Determination of the biaxial strain in the (100) plane that sets the volume per atom of WSi2 (I4/mmm)

For WSi2 (I4/mmm), the biaxial strain in the (100) plane is varied until the volume per atom equals 13.26 Å³ within 0.02 Å³. Each run uses PBE in GPAW 26.7.0. Runs are possible only at the following settings: -2.25, -1.5, -0.75 and 0 %.

Run 1 is made at 0 %. Result: 13.71 Å³. With the result too high, the search turns to the side indicated by physics: stretching a crystal usually gives it more volume. Accordingly, -1.5 % is run next and returns 13.41 Å³. The last two runs define a straight line that meets the target at about -2.25 %. At -2.25 %, the nearest setting available, the result is 13.26 Å³. The value is within the tolerance. The search ends.